Problem: at which pressure does the minimum direct gap of LiGeBO4 (I-4) reach 7.02 eV, within 0.01 eV? Calculations with HSE06@PBE in GPAW 26.7.0 answer this. The crystal structures had been relaxed with PBEsol beforehand. Runs can be carried out at 0, 1.5, 3 and 6 GPa and at no other setting.

First run: 6 GPa, result 7.10 eV.

The first run lies at a limit of the range, and its result is too high. Only one direction is left. The run at 3 GPa gives 7.02 eV. The result lies within the tolerance, and the search stops here, after two runs.